**Screening crystals of space group P4/mmm by maximum atomic spin moment**

This search goes through 11 crystals of space group P4/mmm, calculating one maximum atomic spin moment at a time with AM05 in SIESTA 5.4.2, until one comes within 0.100 μB of 2.802 μB. For the structure relaxation, PBEsol was used, which is not the method behind the values shown here.

We start from the density of states near the Fermi level of each candidate, which earlier calculations have already provided:

```
candidate  DOS within 0.2 eV of the Fermi level (states/eV per atom)
KScCo2O6                                                         0.6
Ba2ZrRuO6                                                        0.5
La2ZrCoO6                                                        0.2
Al2CoRh                                                          0.4
Co2Ni5Pt                                                         1.5
Co5Pd                                                            1.1
La2HfCoO6                                                        0.2
Fe5Ni2Pt3                                                        0.7
KYCo2O6                                                          0.7
Mn5Ni2Pt3                                                        0.7
Fe2Ni5Pt                                                         0.8
```

In earlier results for crystals of space group P4/mmm, the density of states near the Fermi level and the maximum atomic spin moment mostly rise together, so a higher density of states near the Fermi level points to a larger maximum atomic spin moment. This guides the choice.

The first candidate is La2HfCoO6, with a maximum atomic spin moment of 0.380 μB. The value lies below the target. We therefore choose a crystal with a higher density of states near the Fermi level, namely Fe2Ni5Pt (0.8 states/eV per atom), which gives 2.960 μB. That is too high. Moving to a lower density of states near the Fermi level, we take Fe5Ni2Pt3, whose density of states near the Fermi level is 0.7 states/eV per atom. Its result is 2.784 μB. This crystal is the one we were looking for, so the search ends after three runs.